This search asks which strain along [010] under uniaxial stress gives CrB (Cmcm) a volume per atom of 8.309 Å³, to within 0.009 Å³. Each step is a PET-OMat-S calculation in UPET. We can compute the crystal only at -2, -1, 0, +1 and +2 %.

The search opens at 0 % with a result of 8.332 Å³.

The current value is too high. It is known that stretching a crystal usually gives it more volume, so the search shifts to -1 % and finds 8.287 Å³.

No setting meets the target. The neighbours -1 % and 0 % bracket 8.309 Å³, but both miss it by more than the tolerance allows. Of the two, -1 % comes closest with 8.287 Å³, and a straight line between them crosses the target near -0.5 %.